**Target film height for Nb2PdS6 (single layer) and the biaxial strain in its plane that gets there**

Runs with PET-OMAD-S in UPET 0.3.1 are used to pin down the biaxial strain in its plane at which the film height of Nb2PdS6 (single layer) equals 3.597 Å, to within 0.007 Å. We can run at 0, +1.2, +2.4 and +3.6 % and at no other settings.

At 0 % the calculation returns 3.692 Å. As the opening run used the end-most setting and the result was too high, the search can only go one way from here. +1.2 % gave 3.645 Å. Drawing a straight line through the last two points puts the target near +2.4 %. We run the nearest available setting, +2.4 %, and get 3.597 Å. Inside the tolerance, so no further runs are needed. Three runs in all.